For GePbCO6 (P2), the goal is a volume per atom of 13.8 Å³ within 0.1 Å³, and PBE calculations in VASP are used to find the pressure that achieves it. Runs were possible at 0, 2.5, 5 and 7.5 GPa and at no other settings, which limits the question to these points.

The search opens with a run at 0 GPa, which gives 14.4 Å³. The value so far was too high. Because pressure lowers the volume per atom, the next run used 2.5 GPa, which gave 13.8 Å³. With 13.8 Å³ at 2.5 GPa, the target of 13.8 Å³ is met, and the search ends after two runs.